Search among crystals of four elements for a specified mean nearest-neighbour distance

Which of 12 crystals of four elements has a mean nearest-neighbour distance of 2.090 Å, to within 0.020 Å? Candidates are calculated one after another with SevenNet-0+D3(BJ) in SevenNet.

The mean atomic mass of each candidate is already known and is listed below.

```
candidate,structure,mean atomic mass (u)
Sr2ZrHfO6,Fm-3m,54.09
BaSrZr2O6,Cmmm,50.34
MgSc4ZnO8,F-43m,28.39
GdAl2GaO6,Cm,37.69
RbKMnF4,I4mm,36.50
MgZnSn2O6,Pm,42.31
Na2HgGeO4,Pmm2,47.90
Rb4AlGa3O8,P-4m2,44.13
CaCdH4O4,P2/m,22.05
HfSnPb2O6,C2/m,80.76
ZrSi2GeO8,I-4,29.00
La2ScAlO6,R-3,44.58
```

For crystals of four elements, previous results show a tendency for the mean nearest-neighbour distance to be larger where the mean atomic mass is higher. This is used to guide the search. Calculated first, Rb4AlGa3O8 gives a mean nearest-neighbour distance of 2.193 Å. Too high, so GdAl2GaO6 is tried next, with a lower mean atomic mass of 37.69 u. Its result is 1.861 Å. The straight line defined by the last two results meets the target at a mean atomic mass of approximately 42.13 u. The next calculation is therefore for MgZnSn2O6, whose mean atomic mass of 42.31 u is the closest available, and it gives 2.042 Å. The search ends here without a match. Judging by the results obtained so far and by the rule that guided the search, the crystal sought should have a mean atomic mass between 42.31 u and 44.13 u, yet none of the candidates not yet computed falls within that interval. The closest value found was that of MgZnSn2O6, at 2.042 Å.